The aim is to find, among 16 crystals that contain tungsten, one with a maximum instantaneous d-shell moment of 1.64 μB, within 0.01 μB. Candidates are calculated one at a time with PBEsol+DMFT in w2dynamics 1.1.5 on the bands of Quantum ESPRESSO 7.5. Relaxation of the structures had been done with r2SCAN in advance. DMFT describes the paramagnet at 600 K. From earlier calculations, the maximum lasting d-shell moment is known for every candidate:

```
candidate,max. lasting moment of a d shell (μB)
WMoSi4 (P4/nmm),0.000
NbW2Si6 (Fmmm),0.073
Pt2WMo (P4/mmm),0.130
Ru2WMo (P4/mmm),0.145
VIr2W (Imma),0.197
TiWSiC3 (P3m1),0.091
Co7W (Fm-3m),0.894
Ta2WMoC4 (Pmm2),0.079
Co5W (Amm2),0.625
Ti2W3N5 (P-6m2),0.039
AlIrWMo (Pmmm),0.080
ZrNbWC3 (P3m1),0.000
Nb3W5 (Im-3m),0.044
RhW (P4/mmm),0.025
VWC2 (P4/mmm),0.218
MnWB4 (P2_1/m),0.863
```

In earlier results for crystals that contain tungsten, crystals with a larger maximum lasting d-shell moment mostly show a larger maximum instantaneous d-shell moment, and the candidates are chosen accordingly.

1. The search begins with Nb3W5, which gives 1.70 μB.
2. ZrNbWC3 follows, as its maximum lasting d-shell moment of 0.000 μB is smaller and the last result was too high. The result is 1.65 μB.

This is within the tolerance of the target, so this crystal is the one sought.